The question is which of 13 crystals of three elements has a minimum direct gap of 2.573 eV to within 0.100 eV. The minimum direct gap is obtained candidate by candidate from optB88-vdW calculations in VASP. For reference, the table lists the mean nearest-neighbour distance of each candidate, taken from earlier calculations.

```
candidate	mean nearest-neighbour distance (Å)
Sn2Bi2O7 (Fd-3m)	2.15
AlSiTe (R-3m)	2.52
SiGeO4 (I-4)	1.66
Ca2TeSe (P-6m2)	3.06
GaAlN2 (R-3m)	2.07
Cs2PtF6 (P-3m1)	2.23
Hf3TiO8 (P-43m)	2.00
SnAsBr (P3m1)	2.82
Ga2AsP (R3m)	2.41
Al2SbAs (P3m1)	2.54
Ga2BP3 (Imm2)	2.12
LaAgO2 (R-3m)	2.15
In2CdO4 (spinel)	2.21
```

Earlier results for crystals of three elements show that those with a larger mean nearest-neighbour distance mostly have a smaller minimum direct gap, and we use this to guide the choice of the next candidate. SiGeO4 is calculated first, and its minimum direct gap is 4.569 eV. The value is too high. A larger mean nearest-neighbour distance should help, so we take Cs2PtF6, whose mean nearest-neighbour distance is 2.23 Å, and obtain 2.553 eV. This is the crystal we were looking for, so the search ends here after two runs.